### Search over biaxial strain in the (100) plane for a target volume per atom in GaCuSeS (Cc)

This search aimed to find the biaxial strain in the (100) plane that brings the volume per atom of GaCuSeS (Cc) to 20.854 Å³, within 0.070 Å³. All runs used PBE in GPAW 26.7.0. Only the settings -2.4, -1.2, 0, +1.2 and +2.4 % were available for the runs.

Starting at +2.4 %, we obtained 21.756 Å³. Because stretching a crystal usually gives it more volume and the last result was too high, the next setting followed directly: 0 %. Its run gave 21.059 Å³. A straight line through the last two runs reached the target at about -0.7 %. The nearest available setting was -1.2 %, which gave 20.724 Å³. Results for -1.2 % and 0 %, two neighbouring settings, enclosed the target of 20.854 Å³. Both lay outside the tolerance, so the search stopped without a match. Of the two, -1.2 % was closer with 20.724 Å³, and a linear estimate put the target at about -0.7 %.